## Adjustment of biaxial strain in the (001) plane to set the band gap of ZrSi2GeO8 (I-4)

This section determines, by PBE calculations in CP2K, the biaxial strain in the (001) plane that brings the band gap of ZrSi2GeO8 (I-4) to 2.609 eV within 0.020 eV. All calculations use structures previously relaxed with PBEsol. Only the settings -0.75, 0, +0.75 and +1.5 % can be computed.

Starting at 0 %, the result is 2.459 eV.

Result below target, direction unknown. Second run at +1.5 %: 2.162 eV.

A straight line through the two most recent runs puts the target at roughly -0.76 %. The next run uses -0.75 %, the closest possible setting, and yields 2.611 eV.

With this result the target of 2.609 eV is reached within the tolerance, and the search stops.